ScAlBi2O6 (P4/mmm): setting the lattice parameter a by pressure

Target: a lattice parameter a of 3.931 Å for ScAlBi2O6 (P4/mmm), within 0.002 Å. The setting varied is pressure, and each run uses PW91 in SIESTA 5.4.2. Calculations are restricted to 0, 2, 4 and 6 GPa, with no values in between.

Starting at 0 GPa gives 3.961 Å. With the result too high and given that pressure usually shortens the lattice parameters, the search moves to 2 GPa: 3.945 Å. A straight line through the last two runs reaches the target at about 3.7 GPa. The nearest available setting is 4 GPa, which gives 3.930 Å. That is close enough to 3.931 Å, and the search finishes here.

The complete set of runs, listed in the order performed, is as follows.

```
pressure (GPa)  a (Å)
0               3.961
2               3.945
4               3.930
```